For HfTi3CN3 (Amm2), which biaxial strain in the (100) plane brings the density to 7.450 g/cm³, within 0.010 g/cm³? We calculate it with PET-OMat-S, using UPET. The available runs are at 0, +0.75, +1.5 and +2.25 % only.

Starting from 0 %, we obtain 7.529 g/cm³. The current value is too high, and stretching a crystal usually lowers its density. So the next run uses +0.75 %. The result is 7.454 g/cm³. This is close enough to 7.450 g/cm³, within the tolerance. The search ends after two runs.